Tuning the minimum direct gap of KNaTa2O6 (Amm2) by biaxial strain in the (001) plane

This section locates, by LDA calculations in SIESTA, the biaxial strain in the (001) plane for which the minimum direct gap of KNaTa2O6 (Amm2) equals 2.021 eV within 0.008 eV. The crystal structures had been relaxed with PBEsol before these calculations. Calculations are available only at 0, +1.5, +3 and +4.5 %.

A first run at 0 % returns 2.185 eV. At the extreme setting the first result was too high, which leaves settings on one side only. The next run, at +3 %, gave 2.075 eV. Drawing a straight line through the last two results gives about +4.5 % for the target. At +4.5 %, the nearest setting available, the result is 2.019 eV. The target of 2.021 eV is thus met within the tolerance, and the search stops here.